For LiCuS (P6_3/mmc), the thickness of a film with (11-20) faces is sought at which the mean nearest-neighbour distance comes to 2.3139 Å, with a tolerance of 0.0030 Å. Each run is a PBE calculation in SIESTA. Calculations are available only at 3.9, 5.8, 7.8 and 9.7 Å.

At 9.7 Å, the starting point, the value is 2.3325 Å.

A value that is too high at the extreme setting of the range leaves only one direction open. The search continued with 5.8 Å and obtained 2.3065 Å.

With the target bracketed by 5.8 Å and 9.7 Å, the next calculation uses 7.8 Å, yielding 2.3152 Å.

The run at 7.8 Å gives 2.3152 Å, which meets the target of 2.3139 Å. The search took three runs.